Which of 10 crystals of four elements has a longitudinal speed of sound of 5.14 km/s, within 0.06 km/s? To answer this, candidates are calculated one after another with GFN1-xTB in tblite. The volume per atom of each candidate is known from earlier calculations and is listed in the table below.

```
candidate	structure	volume per atom (Å³)
AlGa3As2P2	Pm	22.713
Al3BAs2P2	Pm	18.951
GaInAsP	P-4m2	24.530
AlIn2AsP2	I-4m2	24.776
Ga3InSbAs3	Cm	25.409
Al3GaIn2P6	P31m	23.046
Al4Ga3As3P4	R3m	22.045
Al2In3As3P2	R3m	24.492
Al3Ga3As4P2	Cm	22.408
Al2InAsP2	Imm2	23.117
```

The choice was guided by earlier results for crystals of four elements, among which those with a larger volume per atom mostly have a lower longitudinal speed of sound. The first calculation, for Ga3InSbAs3, gives 4.07 km/s. Since the value is too low, the next candidate is Al3Ga3As4P2, with a smaller volume per atom of 22.408 Å³. Its result is 5.15 km/s. The result matches the target of 5.14 km/s within the tolerance, so this crystal is the one sought.